This search goes through 14 crystals of space group I4mm looking for a bulk modulus of 98 GPa, within 9 GPa. We run PET-OMat-S in UPET 0.3.1 on one candidate at a time.

We already have the mean nearest-neighbour distance for all candidates from earlier work, as follows.

```
candidate    mean nearest-neighbour distance (Å)
NbW2Si3Ge3                                  2.67
NiCu3Ru                                     2.52
BaGa3Cu                                     2.74
Mn2Co3Ni2                                   2.47
Ta4CrRu3N4                                  2.14
NdIrGe3                                     2.59
EuAlGa3                                     2.73
GaFeMo                                      2.52
TiNbCu3                                     2.59
MgRhGe3                                     2.59
TmFe2SiGe                                   2.43
TaNbWC3                                     2.20
Fe4CoNi5Ru2                                 2.53
ZrTi3NbN5                                   2.12
```

For crystals of space group I4mm, past results suggest that a lower bulk modulus usually comes with a larger mean nearest-neighbour distance. We pick candidates with that in mind.

First up is BaGa3Cu, with a bulk modulus of 50 GPa. To bring the value up to the target, we chose a crystal with a smaller mean nearest-neighbour distance, namely NdIrGe3 at 2.59 Å. The result is 98 GPa. So this is the crystal we were looking for, and the search ends after two runs.